# Biaxial strain in its plane required for a given minimum direct gap of Sb2Te3 (single layer)

At which biaxial strain in its plane does Sb2Te3 (single layer) attain a minimum direct gap of 1.120 eV, within 0.003 eV? The question was addressed by a series of HSEsol calculations in VASP. All structures were relaxed beforehand with PBE, and these geometries were kept for the present calculations. Only the settings -3, -1.5, 0 and +1.5 % can be used for the runs.

The first setting tested was +1.5 %, giving 1.113 eV. A value that was too low was obtained with the first run, which used an extreme setting. Settings on one side only are left to be tried. -1.5 % was run next and yielded 1.218 eV. Since the target is bracketed by the runs at -1.5 % and +1.5 %, the next run was placed at 0 %, giving 1.121 eV. This is within the tolerance of the target, and the search was ended after three runs.

All runs described above are listed in the following table in the order in which they were carried out.

```
strain (%)	minimum direct gap (eV)
1.5	1.113
-1.5	1.218
0	1.121
```